One candidate at a time, the Young's modulus is calculated with PET-OMAD-S in UPET until one of 11 crystals with the rock-salt structure gives 79.5 GPa within 3.0 GPa.

Mean nearest-neighbour distance of each candidate, from earlier calculations:

| candidate | mean nearest-neighbour distance (Å) |
|---|---|
| PbTe | 3.2202 |
| YAs | 2.8747 |
| ScSe | 2.6980 |
| LaTe | 3.1949 |
| RhTe | 2.7145 |
| TiSi | 2.5133 |
| AlP | 2.5136 |
| NbN | 2.1896 |
| SiSn | 2.7873 |
| ZnSe | 2.6356 |
| AgCl | 2.7230 |

The choice of candidate relies on earlier results for crystals with the rock-salt structure, in which a larger mean nearest-neighbour distance mostly came with a lower Young's modulus.

1. First candidate: ScSe, with a Young's modulus of 109.5 GPa.
2. Since the value is above the target, SiSn follows, with its larger mean nearest-neighbour distance of 2.7873 Å. It gives 75.8 GPa.
3. From a linear estimate the target lies at a mean nearest-neighbour distance of about 2.7775 Å. AgCl, with 2.7230 Å, comes nearest of those left and gives 22.8 GPa.
4. Against the rule of thumb, AgCl lands further from the target. The mean nearest-neighbour distance alone does not decide the result. Since the value is below the target, RhTe follows, with its smaller mean nearest-neighbour distance of 2.7145 Å. It gives 79.0 GPa.

The target was 79.5 GPa, and this crystal meets it. Search stopped after four runs.